Pressure as a control on the lattice parameter c of LuTaO4 (P-4m2)

We ask at which pressure the lattice parameter c of LuTaO4 (P-4m2) reaches 5.2542 Å, within 0.0200 Å, and answer this with PET-OMAD-S calculations in UPET 0.3.1. No settings other than 0, 1.5, 3, 4.5 and 6 GPa were considered in the runs.

A first calculation at 0 GPa gives a value of 5.4112 Å. The current value is too high, and the physics offers a clear guide here: pressure usually shortens the lattice parameters. Following this, the search turns to 3 GPa, where the value is 5.3591 Å. The direction was correct, though the step was not large enough. At 4.5 GPa, further on, the value is 5.2923 Å. A linear estimate from the last two results places the target near 5.4 GPa. We therefore run at 6 GPa, the closest available setting, and obtain 5.1877 Å. No available setting meets the target of 5.2542 Å within the tolerance. The results for the neighbouring settings 4.5 GPa and 6 GPa bracket it, but both miss. Of the two, 4.5 GPa comes closest, giving 5.2923 Å, and linear interpolation places the target at roughly 5.0 GPa.